The target is a volume per atom of 9.234 Å³ for Ti5MoN6 (C2/m), with a tolerance of 0.008 Å³. The setting varied is strain along [001] under uniaxial stress. Each run is a PBEsol calculation in VASP. Only -3.6, -2.4, -1.2 and 0 % can be used as settings.

First run: 9.388 Å³ at 0 %. So far the result is too high. Since stretching a crystal usually gives it more volume, the search moves to −2.4 %. The value there is 9.285 Å³.

A linear estimate from the last two runs puts the target near −3.6 %. The run is made at −3.6 %, the closest available setting. The result is 9.233 Å³. The search ends here, after three runs. The result is within the tolerance.